# Matching a target density within a set of crystals that contain gallium

The task: find, among 13 crystals that contain gallium, one with a density of 5.329 g/cm³, to within 0.300 g/cm³. Each candidate is calculated separately with MACE-MPA-0 in MACE. For every candidate, we already know the mean atomic mass:

```
candidate,structure,mean atomic mass (u)
Ga2SbAs,P-4m2,84.03
Sc2GaInS6,R3,46.68
Al2GaN3,Imm2,27.62
GaAgO2,I-42d,52.40
AlGaIn2As4,R3m,78.25
Mn3Ga4,Immm,63.39
ScGaIn2O6,P-6m2,44.03
Ga3Pt2,P-3m1,119.87
Al2GaAs3,Cm,58.08
GaFeAs2O6,R3m,37.14
GaIn4Sb4P,Cm,104.70
GaCu6Pt,P4/mmm,80.76
NaGaSe2,I-42d,62.66
```

Earlier results for crystals that contain gallium give a useful rule. A higher mean atomic mass mostly comes with a higher density. So the mean atomic mass guides the choice.

The search begins with AlGaIn2As4, which gives 4.895 g/cm³.

Below the target. Next candidate: Ga2SbAs, with a higher mean atomic mass of 84.03 u. Result: 5.222 g/cm³.

This is the crystal we wanted. It took two runs.